**Adjustment of biaxial strain in the (010) plane to set the volume per atom of Ni3PdSi2Ge2 (Pm)**

The biaxial strain in the (010) plane at which Ni3PdSi2Ge2 (Pm) has a volume per atom of 13.47 Å³ (tolerance 0.01 Å³) is determined from a series of MACE-MPA-0 calculations with MACE. Calculations are available only at -1.5, -0.75, 0, +0.75 and +1.5 %.

Starting at 0 %, the value obtained is 13.54 Å³.

The result is too high. The next setting, -0.75 %, was taken on the side indicated by the fact that stretching a crystal usually gives it more volume. It gave 13.51 Å³.

A straight line through the last two results puts the target near -1.75 %. At -1.5 %, the nearest setting available, the value is 13.47 Å³.

The deviation from the target 13.47 Å³ is within the tolerance, so the search stops here.

Below, each run described above appears in the order it was made.

\begin{tabular}{lr}
\hline
strain (\%) & volume per atom (Å³) \\
\hline
0 & 13.54 \\
-0.75 & 13.51 \\
-1.5 & 13.47 \\
\hline
\end{tabular}